The question is at which strain along the line at right angles to a shortest lattice vector under uniaxial stress the electron affinity of BiSb5Te9 (single layer) reaches 4.337 eV, within 0.007 eV. Calculations with PBE in VASP 6.6.1 answer it. Calculations are available only at -2, -1, 0, +1 and +2 %, so the answer must be chosen from these settings.

The search begins at 0 % with a value of 4.401 eV.

With the value above the target and no slope available from one run, a second run is made at +1 %, giving 4.466 eV.

The last two points, joined by a straight line, meet the target at roughly -1.0 %. The closest available setting is -1 %, with a result of 4.350 eV.

A further step in the same direction, to -2 %, gives 4.313 eV, the last one having fallen short of the target.

The search ends without a match. Neighbouring settings -2 % and -1 % give results on either side of 4.337 eV, neither within the tolerance. Of the two, -1 % comes closest with 4.350 eV. Interpolating linearly between them gives about -1.4 % for the target.